Finding a crystal with a given work function among films that contain copper

The target is a work function of 4.56 eV, within 0.04 eV. The candidates are 12 films that contain copper. Each is calculated in turn with PBE in VASP 6.6.1. From earlier calculations we have the following mean nearest-neighbour distances.

| candidate | crystal structure | film | mean nearest-neighbour distance (Å) |
|---|---|---|---|
| MgCu2O3(010) | Pmmn | 4.8 Å | 2.03 |
| MnAlInCu(110) | P4mm | 4.2 Å | 2.58 |
| Cu2Pt(11-20) | P-3m1 | 6.7 Å | 2.52 |
| LuInCu2(110) | Heusler | 7.0 Å | 2.80 |
| BaNiCuAs2(100) | I-4m2 | 6.3 Å | 2.55 |
| Zn2Cu3(001) | Immm | 20.0 Å | 2.58 |
| Al2Cu(100) | C2/m | 6.7 Å | 2.65 |
| In2Cu(010) | C2/m | 7.1 Å | 2.61 |
| MgCuSn(110) | half-Heusler | 6.6 Å | 2.67 |
| Al10Cu3Ir2(101) | – | 10 Å, Ir at the surface | 2.49 |
| AlCu4(10-11) | R-3m | 9.2 Å | 2.50 |
| Ti2NbCu3(11-20) | – | 8 Å, Nb at the surface | 2.52 |

For films that contain copper, mean nearest-neighbour distances and work functions mostly move in opposite directions in earlier results. So a larger mean nearest-neighbour distance points to a smaller work function. The choice follows this rule.

1. We start with Zn2Cu3(001). The result is 4.40 eV.
2. Too low. The next candidate needs a smaller mean nearest-neighbour distance. We take Ti2NbCu3(11-20), at 2.52 Å. The result is 3.72 eV.
3. The value for Ti2NbCu3(11-20) moved further from the target. The tendency with mean nearest-neighbour distance does not hold here. The search proceeds. We fell short, so the next pick has a smaller mean nearest-neighbour distance. That is MgCu2O3(010), with 2.03 Å, giving 5.54 eV.
4. The result lies above the target. So we move to a larger mean nearest-neighbour distance. Al10Cu3Ir2(101), with 2.49 Å, gives 4.53 eV.

The result meets 4.56 eV. So this crystal is the answer.